At which share of Ta replaced by Nb does the formation energy of Ta3AlCo8 (C2/m) reach -0.3136 eV/atom, within 0.0030 eV/atom? Calculations with PBEsol in SIESTA 5.4.2 answer this. The possible settings are 0, 33.3, 66.7 and 100 %, and no others.

First result: -0.2769 eV/atom, at 66.7 %. That is too high, and one run does not show which way to go, so a second run follows at 33.3 %. It gives -0.2952 eV/atom. Still short of the target after the last step, we go further to 0 %, which yields -0.3143 eV/atom. At 0 %, -0.3143 eV/atom meets the target of -0.3136 eV/atom, after three runs.